**Mean nearest-neighbour distance of Li2O (antifluorite) as a function of biaxial strain in the (001) plane**

We look for the biaxial strain in the (001) plane at which Li2O (antifluorite) has a mean nearest-neighbour distance of 1.953 Å. A deviation of up to 0.002 Å is accepted. Each run is an LDA calculation with GPAW 26.7.0. The list of possible settings is fixed: -3, -2, -1 and 0 %. Runs at other settings are not possible.

Run 1 is at 0 % and gives 1.974 Å. The last result is too high. The relevant physics is that stretching a crystal usually moves its atoms apart. -1 % lies on the side this suggests. Its result is 1.963 Å. A straight line through the last two points hits the target near -1.9 %. Running at -2 %, the closest setting, gives 1.952 Å. That is within the tolerance of the target. The search ends here.

Below is a record of each run. The first row is the first run made.

```
strain (%),mean nearest-neighbour distance (Å)
0,1.974
-1,1.963
-2,1.952
```